Among 10 crystals that contain tellurium, we search for one with a maximum atomic spin moment of 0.729 μB within 0.040 μB, calculating each candidate separately with LDA in GPAW. The crystal structures had been relaxed with PBE+D3(BJ) before these calculations. The table below lists the density of states near the Fermi level of every candidate, taken from earlier calculations.

| candidate | DOS within 0.2 eV of the Fermi level (states/eV per atom) |
|---|---|
| VReTeS3 (P3m1) | 0.888 |
| V2TeSeS2 (P3m1) | 0.969 |
| HfVPtTe6 (P3m1) | 0.514 |
| ZrVTe2Se2 (Pm) | 0.612 |
| Mo2PTe2 (R-3m) | 1.079 |
| TiVTe2Se2 (Pm) | 0.682 |
| ScVTe2Se2 (P-6m2) | 0.696 |
| ZrReTe2S2 (P-6m2) | 0.853 |
| TiPtTe4 (P2/m) | 0.628 |
| ReTeS (P-6m2) | 0.866 |

Among crystals that contain tellurium, a higher density of states near the Fermi level has mostly come with a smaller maximum atomic spin moment in earlier results. The search used this to decide which candidate to try. The first candidate is ZrVTe2Se2, and its maximum atomic spin moment comes out as 1.021 μB. Too high, so a crystal with a higher density of states near the Fermi level is tried: TiVTe2Se2, at 0.682 states/eV per atom, which gives 0.796 μB. A linear estimate from the last two results points to a density of states near the Fermi level of about 0.703 states/eV per atom. The closest remaining candidate is ScVTe2Se2, with 0.696 states/eV per atom, which gives 0.584 μB. To reach the target of 0.729 μB, the search rule and the values obtained so far call for a density of states near the Fermi level in the range 0.682 states/eV per atom to 0.696 states/eV per atom. The untried candidates all lie outside this range, and for this reason no further runs were made. The best result remains that of TiVTe2Se2, 0.796 μB.